Matching a wanted Fermi velocity across crystals of space group Cmmm

We search 11 crystals of space group Cmmm for a Fermi velocity of 3.3 ×10⁵ m/s, allowing 0.3 ×10⁵ m/s. One candidate at a time is calculated with PBE in Quantum ESPRESSO 7.5. Table: mean nearest-neighbour distance for each candidate, taken from earlier calculations.

| candidate | mean nearest-neighbour distance (Å) |
|---|---|
| NbRe | 2.7618 |
| CoNiCu2 | 2.4819 |
| Ni3Pd | 2.4467 |
| ZrSi | 2.7418 |
| MgCu3 | 2.6208 |
| Ta3Ga | 2.7908 |
| TaW | 2.7886 |
| CoAg | 2.6641 |
| MnMo | 2.5862 |
| AlIn | 3.1258 |
| TaV | 2.7091 |

The choice of candidate rests on a trend from earlier results for crystals of space group Cmmm. Those with a larger mean nearest-neighbour distance mostly show a higher Fermi velocity.

The calculation for ZrSi, the first candidate, gives 4.3 ×10⁵ m/s. The result is too high. With a smaller mean nearest-neighbour distance of 2.7091 Å, TaV is next and gives 3.9 ×10⁵ m/s. The value exceeds the target. A crystal with a smaller mean nearest-neighbour distance is next, CoAg with 2.6641 Å, and it gives 3.2 ×10⁵ m/s. The match is within the tolerance, so the search over crystals is complete.